# Finding the biaxial strain in the (110) plane at which Na2Se (antifluorite) reaches a target density

We look for the biaxial strain in the (110) plane at which Na2Se (antifluorite) has a density of 2.629 g/cm³. A difference of 0.007 g/cm³ is allowed. The runs use PBEsol in VASP 6.6.1. The available settings are -1, 0, +1 and +2 %. Runs at any other setting are not possible.

The first setting is +2 %. It gives 2.615 g/cm³. The last run gives a value that is too low. The next setting follows from the fact that stretching a crystal usually lowers its density. It is 0 %, and it gives 2.685 g/cm³. The runs at 0 % and +2 % bracket the target. The next run is at +1 %, in between. The result is 2.649 g/cm³. So none of the available settings works. The results for the neighbours +1 % and +2 % enclose 2.629 g/cm³, yet both lie outside the tolerance. The nearer one is +2 %, with 2.615 g/cm³. A straight line through both results reaches 2.629 g/cm³ near +1.6 %.